The question here is at which biaxial strain in the (100) plane the strain normal to the plane of Sr2ZnN2 (I4/mmm) reaches -0.6 %, within 0.1 %. Calculations with LDA in SIESTA are used to answer it. Only the settings -2, -1, +1 and +2 % can be used for the calculations.

We start at -2 %, which gives 1.3 %.

The value so far is too high. Since a crystal that is stretched in a plane usually gets thinner across it, the next run moves to +1 %, which gives -0.6 %. That result is close enough to -0.6 %, and the search stops.